The aim was to find the share of Hf replaced by Zr that brings the Debye temperature of Hf3AlN (Cmcm) to 444.2 K, within a tolerance of 6.0 K, on the basis of PBEsol calculations carried out in the unnamed plane-wave code. Runs can be carried out only at 0, 33.3, 66.7, 83.3 and 100 %, with no intermediate settings.

Starting at 33.3 %, we obtain 413.7 K.
As the value falls short of the target and one run alone gives no indication of direction, we tried 0 % next and obtained 387.3 K.
According to a linear estimate from the last two runs, the target is reached at about 72 %. At 66.7 %, the closest available setting, we find 446.6 K.
This agrees with the target of 444.2 K within the tolerance, and the search therefore ends here.